This search asks at which strain along [11-20] under uniaxial stress the volume per atom of ZrTiS4 (P3m1) reaches 20.53 Å³, within 0.02 Å³. PBE+D3(BJ) calculations in VASP answer it. For this question, the data set offers runs at -1.5, -0.75, 0, +0.75 and +1.5 % and nowhere else.

The first run, at -0.75 %, gives 20.28 Å³.

Because the value is too low and stretching a crystal usually gives it more volume, the search chooses +0.75 % next. That run returns 20.47 Å³.

From a linear estimate through the last two points, the target lies near +1.22 %. We take +1.5 %, the nearest setting, and get 20.56 Å³.

Between +0.75 % and +1.5 % the result passes the target of 20.53 Å³, but both values stay outside the tolerance and no further setting is available. The best result is 20.56 Å³, at +1.5 %. A straight line through the two results reaches the target at about +1.25 %.